Calculations with PBEsol in the unnamed plane-wave code, one candidate at a time, are used to find which of 16 crystals of space group Cm has a volume per atom of 20.833 Å³, within 0.600 Å³. To guide the search, we use the mean atomic mass of each candidate, which is already available:

```
candidate      mean atomic mass (u)
Ga5InAsP5                     57.77
Ga6AsN5                       46.94
HfTa                         179.72
AlGaIn2As3P                   72.76
Cu2HgSiTeSeS2                 78.31
AlGaIn4P6                     61.82
La4C4S3O                      59.66
Ta3NbO10                      56.84
W3Ge2SnO15                    50.26
HfSnO4                        60.20
Al2GaAsP2                     43.43
FeCo3Si2                      48.14
AlIn5As2P4                    72.90
Cd3HgTe2SeS                  113.01
HfTiPb2N4                     87.10
Zn3In3AsP2Te3                 88.36
```

Among crystals of space group Cm, a higher mean atomic mass mostly goes with a larger volume per atom, according to earlier results. This helps us choose the next candidate.

1. We start with Cd3HgTe2SeS. The calculation gives 30.214 Å³.
2. The result is above the target. The next candidate should have a lower mean atomic mass, so we take La4C4S3O (59.66 u) and obtain 20.862 Å³.

Since this crystal meets the target, the search is finished after two runs.